We run VASP 6.6.1 with r2SCAN at several values of the strain along [001] under uniaxial stress until the extinction coefficient at 589 nm of InTe (I4/mcm) lies within 0.007 of 0.698. Runs are possible only at 0, +0.8, +1.6 and +2.4 %, and the search therefore stays within this set.

At 0 %, the first calculation yields 0.810. An extreme setting opens the search, and its result exceeds the target. The remaining candidates therefore all lie on one side. The protocol now runs +0.8 % and records 0.738. A straight line through the two latest runs points to about +1.24 %. The closest available setting, +1.6 %, returns 0.696. The result meets the target of 0.698 within the tolerance, so the search stops here.

The following table records each run in the sequence in which it takes place.

| strain (%) | extinction coefficient at 589 nm |
|---|---|
| 0 | 0.810 |
| 0.8 | 0.738 |
| 1.6 | 0.696 |